Surface energy as a selection criterion for films with (111) faces

Among 12 films with (111) faces, the one with a surface energy of 0.59 J/m², within 0.07 J/m², is sought. The surface energy is calculated with PBE in GPAW for one candidate at a time. Values of mean nearest-neighbour distance from earlier calculations are given for each candidate in the following table.

| candidate | crystal structure | film | mean nearest-neighbour distance (Å) |
|---|---|---|---|
| Ag2Ru(111) | antifluorite | 3.6 Å | 2.6291 |
| Ir2P(111) | antifluorite | 12.9 Å | 2.4009 |
| K(111) | bcc | 10.6 Å | 4.4688 |
| PdSe2(111) | Pa-3 | 7.2 Å | 2.5190 |
| Au(111) | fcc | 21.6 Å | 2.9504 |
| CeB6(111) | Pm-3m | 9.5 Å | 1.8118 |
| Rb2Se(111) | antifluorite | 9.2 Å | 3.5079 |
| In(111) | fcc | 8.3 Å | 3.3396 |
| Ti2Ni(111) | antifluorite | 16.9 Å | 2.5210 |
| CdAu3(111) | Cu3Au type | 7.3 Å | 2.9711 |
| Ni(111) | fcc | 12.2 Å | 2.4724 |
| K2PdCl6(111) | Fm-3m | 23.0 Å | 2.5905 |

Among films with (111) faces, earlier results show that the surface energy is mostly lower where the mean nearest-neighbour distance is larger. The candidates are chosen with this in mind. The search starts with K(111), which gives 0.14 J/m². The last result falls short of the target. A candidate with a smaller mean nearest-neighbour distance is therefore calculated: Rb2Se(111) (3.5079 Å), which yields 0.14 J/m². A smaller mean nearest-neighbour distance is sought in the next candidate because the last result lies below the target. This leads to CdAu3(111), with 2.9711 Å, which gives 0.62 J/m². This is within the tolerance around the target of 0.59 J/m², so this crystal is the one sought. The search is ended after three runs.